I search for the share of In replaced by Pb that gives In2Ru (P4/mmm) a lattice parameter c of 3.1956 Å, within 0.0100 Å. The runs use r2SCAN+SOC in the unnamed code. Keep in mind that the setup allows 0, 25, 50, 75 and 100 % and nothing else.

The first result, at 50 %, is 3.1361 Å. The value lies below the target. To find the direction, I add a run at 100 %, which gives 3.2464 Å. From the last two runs, a linear estimate gives about 77 %. The nearest available setting is 75 %, and there I get 3.1938 Å. It falls within the tolerance, which ends the search after three runs.